For Si8GeC7 (Pm), the task is to find the strain along [010] under uniaxial stress at which the uniaxial stress comes to 2.7 GPa, give or take 0.5 GPa. The runs were done with PET-OMAD-S in UPET. One thing to be aware of is that the setting cannot be varied freely. Runs are possible at -1.5, -0.75, +0.75 and +1.5 % and at no other values.

Starting at +1.5 %, the value is 5.0 GPa. The current result is too high, and more stretching needs more tensile stress. Putting those two together, the next setting to try was -0.75 %. It gave -2.6 GPa. From the last two runs, a linear estimate gives about +0.82 %. Taking the nearest available setting, +0.75 %, the result is 2.5 GPa. Since this is within the tolerance, the search is finished, with three runs in total.